We want the strain along [0001] under uniaxial stress at which SiC (wurtzite) has a volume per atom of 10.00 Å³, within 0.01 Å³. The calculations for this are done with Tersoff in LAMMPS 22 Jul 2025. We can only run the calculations at the following settings: -1.5, -1, -0.5 and 0 %. Values in between are not available.

The calculation at 0 % comes first and gives 10.09 Å³. The value so far is too high. Since stretching a crystal usually gives it more volume, the next run uses -0.5 %, and it gives 10.04 Å³. The linear estimate from the last two runs is about -0.90 %. The closest setting we can use is -1 %, which gives 10.00 Å³. This result is within the tolerance, and we are done after three runs.